Density of states near the Fermi level among films with (100) faces

We have 11 films with (100) faces. We want one whose density of states near the Fermi level is 0.419 states/eV per atom, give or take 0.009 states/eV per atom. Candidates are calculated one by one with r2SCAN+D3(BJ)-ATM in the unnamed code. Earlier calculations give the mean nearest-neighbour distance of each candidate. They are listed below.

| candidate | crystal structure | film | mean nearest-neighbour distance (Å) |
|---|---|---|---|
| HfTiSi3Ge(100) | C2 | 4.3 Å | 2.4750 |
| ZrZnAgC2(100) | I-4m2 | 4.1 Å | 2.0436 |
| NbSiAs(100) | P4/nmm | 8.7 Å | 2.5680 |
| Ti4O5(100) | I4/m | 13.3 Å | 1.9966 |
| TiGe2(100) | Fddd | 3.7 Å | 2.5172 |
| Ti3MoSi2C6(100) | C2 | 9.7 Å | 1.8970 |
| ThGaSi(100) | I-4m2 | 6.2 Å | 2.6435 |
| ZrPd7As2(100) | I4/mmm | 6.1 Å | 2.5438 |
| TiAl2(100) | Cmmm | 9.8 Å | 2.7278 |
| TiIrO4(100) | Cmmm | 12.7 Å | 1.9141 |
| LaTiO3(100) | Pnma | 11.2 Å | 2.0459 |

In films with (100) faces, mean nearest-neighbour distance and density of states near the Fermi level mostly move together. Those with a larger mean nearest-neighbour distance tend to have a higher density of states near the Fermi level. We choose with this in mind.

Start with HfTiSi3Ge(100). The calculated density of states near the Fermi level is 0.470 states/eV per atom. A smaller mean nearest-neighbour distance should bring the value down. So we try LaTiO3(100), at 2.0459 Å. The result is 0.420 states/eV per atom. This is the crystal we were looking for.